Which of the crystals that contain gallium has the wanted minimum direct gap

Among 10 crystals that contain gallium, we look for a minimum direct gap of 2.7 eV within 0.1 eV. Candidates are run one after another, with revPBE+D3(BJ) in Quantum ESPRESSO. The relaxed structures come from PBE.

We already have the mean atomic mass for each crystal, listed below.

```
candidate,structure,mean atomic mass (u)
GaBiO4,P3_121,57
AlGa2In2N5,C222_1,47
Ga2O3,R-3c,37
GaAlP2,R3m,40
GaSbO4,P3_121,43
CaGa2Si2O8,P-3c1,28
GaBSbAs,R3m,69
AlGaO3,C2/m,29
GaAlAs2,P-4m2,62
GaPO4,P3_121,27
```

We use a trend from earlier results for crystals that contain gallium: where the mean atomic mass is higher, the minimum direct gap is mostly smaller.

1. The search begins with GaSbO4. The result is 2.3 eV.
2. Since the result is too low, the next candidate has a lower mean atomic mass: GaAlP2, at 40 u, giving 1.8 eV.
3. GaAlP2 does not follow the rule of thumb and lands further off. The mean atomic mass is not the whole story. We go on. Since the result is too low, the next candidate has a lower mean atomic mass: AlGaO3, at 29 u, giving 3.2 eV.
4. A straight line through the last two results puts the target at a mean atomic mass of about 33 u. Of the remaining crystals, Ga2O3 comes nearest (37 u). It gives 2.7 eV.

That matches 2.7 eV. The search ends after four runs.